Target band gap for TlSbO2 (P4mm): search over biaxial strain in the (001) plane

At which biaxial strain in the (001) plane does the band gap of TlSbO2 (P4mm) come to 1.05 eV, within 0.01 eV? Calculations with PBE+D3(BJ) in VASP are used to answer this. Runs can be performed at -2.25, -1.5, -0.75 and 0 %, and at no other setting.

At -2.25 %, the first run yields 0.98 eV. The first run used the extreme setting at one end of the available range, and its value was already too low. Only settings on one side of it could therefore raise the value, and the next run used -1.5 %, which gave 1.03 eV. Moving further in the same direction, the next run at -0.75 % gives 1.08 eV, since the last step was not sufficient. Neither -1.5 % nor -0.75 % gives a result within the tolerance of the target value, although the target of 1.05 eV lies between their results and no setting lies between them. The best available result is 1.03 eV, at -1.5 %. By linear interpolation, the target would be reached near -1.20 %.